At which biaxial strain in the (001) plane does the density of Cu3Pd (Cu3Au type) equal 10.293 g/cm³, within 0.010 g/cm³? MEAM calculations in LAMMPS are used to answer this. Runs are available at -2, -1, 0, +1 and +2 % and at no intermediate or further settings.

The first calculation is done at 0 % and gives 10.236 g/cm³.

Because stretching a crystal usually lowers its density, a value that is too low indicates which side to search. The next setting was −1 %, and the result was 10.296 g/cm³.

This is sufficiently close to the target of 10.293 g/cm³, so the search ends after two runs.

By interpolation between the runs, the value 10.293 g/cm³ corresponds to about −0.95 %.